**Biaxial strain in the (0001) plane needed for a chosen density in Si2Ge3Sn (P3m1)**

This search finds the biaxial strain in the (0001) plane for which the density of Si2Ge3Sn (P3m1) equals 4.47 g/cm³ within 0.01 g/cm³. Calculations: PBEsol, the unnamed code. We can only run the calculations at 0, +1, +2 and +3 %.

The first run, at 0 %, gives 4.61 g/cm³.

The value so far is too high. Since stretching a crystal usually lowers its density, the next setting is +2 %. It gives 4.47 g/cm³. That matches 4.47 g/cm³ within the tolerance, and the search is done.